The question here concerns HfVSe4 (single layer): for what biaxial strain in its plane is its maximum atomic spin moment equal to 0.994 μB, within 0.010 μB? I address it with LDA, as implemented in GPAW 26.7.0. Before these calculations, I relaxed the structures with a different method, PBEsol. The available data are limited to the settings 0, +1, +2 and +4 %.

A first calculation at 0 % yields 0.889 μB. I began at one end of the range of settings, and the result there was too low. All remaining candidates lie on the opposite side, so the second run uses +1 %. It gives 0.988 μB. The result falls within the tolerance, and two runs were enough to reach it.